**Pressure as a control on the minimum direct gap of K2TeCl6 (Fm-3m)**

We sought the pressure at which the minimum direct gap of K2TeCl6 (Fm-3m) reached 2.850 eV to within 0.008 eV, using r2SCAN calculations in the unnamed code. The search was limited to the settings for which runs were possible, namely 0, 1, 2 and 4 GPa.

We started at 0 GPa, which gave 2.957 eV.
With the first run at one end of the range and its value too high, the remaining settings all lay on one side. We ran 2 GPa next and obtained 2.853 eV.
This met the target of 2.850 eV within the tolerance after two runs in total.